Finding the biaxial strain in the (100) plane at which Nb3V2N5 (Amm2) attains a chosen mean nearest-neighbour distance

This section concerns the biaxial strain in the (100) plane needed for the mean nearest-neighbour distance of Nb3V2N5 (Amm2) to reach 2.1411 Å, within a tolerance of 0.0020 Å. I ran PBEsol calculations in VASP at successive settings. Calculations can be carried out only at the following settings: -1, 0, +1 and +2 %.

I began at −1 % and obtained 2.1221 Å. It is known that stretching a crystal usually moves its atoms apart. As my value so far was too low, I moved to 0 %, where the calculation gave 2.1318 Å. A straight line through the last two runs reaches the target at about +1.0 %. The nearest available setting is +1 %, which gave 2.1418 Å. The result agrees with the target within the tolerance, and the search was complete after three runs.